## Nb8Al2C3N3 (P-3m1): finding the strain along [0001] under uniaxial stress that gives a chosen volume per atom

For Nb8Al2C3N3 (P-3m1) I wanted the strain along [0001] under uniaxial stress at which the volume per atom reaches 12.92 Å³, within 0.01 Å³. I searched for it with PBE calculations in Quantum ESPRESSO. The available settings are 0, +0.75, +1.5 and +2.25 %. No runs are possible between or beyond these values.

At 0 %, the first run gave 12.84 Å³. At this point the result was too low. It is known that stretching a crystal usually gives it more volume, and that told me which side to search on. The next setting was +0.75 %, with a result of 12.88 Å³. The last two runs put the target at about +1.50 % on a straight line. At +1.5 %, the nearest available setting, I got 12.93 Å³. Since this lies within the tolerance, no further runs were needed. The search took three runs in total.